The question is this. At what pressure does the maximum zone-centre phonon frequency without LO shift of VC (rock salt) reach 483.50 cm⁻¹, within 3.00 cm⁻¹? We answer it with GFN1-xTB calculations in tblite. We can only run the calculations at 0, 3, 6 and 12 GPa.

Run one, at 6 GPa, returns 458.22 cm⁻¹.

That is too low. One run cannot show which way to go, so we try a second setting, at 12 GPa. It gives 484.05 cm⁻¹.

That is close enough to 483.50 cm⁻¹. The search stops after two runs.